Which biaxial strain in the (0001) plane sets the mean nearest-neighbour distance of AlBN2 (R3m) to a given value

Target: mean nearest-neighbour distance of AlBN2 (R3m) equal to 1.652 Å within 0.001 Å, varying biaxial strain in the (0001) plane. Method PBEsol, code VASP. Only -1.6, -0.8, 0, +0.8 and +1.6 % can be run, and nothing in between.

Starting at 0 % gives 1.642 Å. Current result: too low. Stretching a crystal usually moves its atoms apart, so the correction points one way, and +0.8 % is the next run. It gives 1.647 Å. From a linear estimate the target lies at about +1.60 %, so next is +1.6 %, the closest available. It gives 1.652 Å. That is close enough to 1.652 Å to be within the tolerance, so no further runs are needed.